# Effect of pressure on the volume per atom of Cu (fcc)

At what pressure does the volume per atom of Cu (fcc) come to 11.038 Å³, within 0.030 Å³? Calculations with PBEsol in VASP answer this. Values exist only at 0, 2.5, 5, 7.5 and 10 GPa, with no intermediate settings.

Run one, at 0 GPa, gives 11.338 Å³. The value so far is too high. Since pressure lowers the volume per atom, the next run uses 2.5 GPa, which gives 11.175 Å³. A straight line through the last two runs reaches the target at about 4.6 GPa, and the nearest available setting, 5 GPa, gives 11.024 Å³. This meets the target within the tolerance and concludes the search.